## The strain normal to the plane of SrLaGaO4 (I4mm) and the biaxial strain in the (110) plane that delivers it

Calculations with PET-OMat-S+D3(BJ), run in UPET, are used to find the biaxial strain in the (110) plane that brings the strain normal to the plane of SrLaGaO4 (I4mm) to −0.6 %, allowing 0.1 % either way. The calculations can only be run at a fixed set of settings, however: -1.5, -0.75, +0.75 and +1.5 %.

Starting at +1.5 %, we obtain −1.2 %. Because a crystal that is stretched in a plane usually gets thinner across it, a value that is too low points towards −0.75 %. Running that setting yields 0.6 %.

A straight line through the last two runs reaches the target at about +0.75 %. The nearest available setting is +0.75 %, which gives −0.6 %. That is within the tolerance, so the search stops here.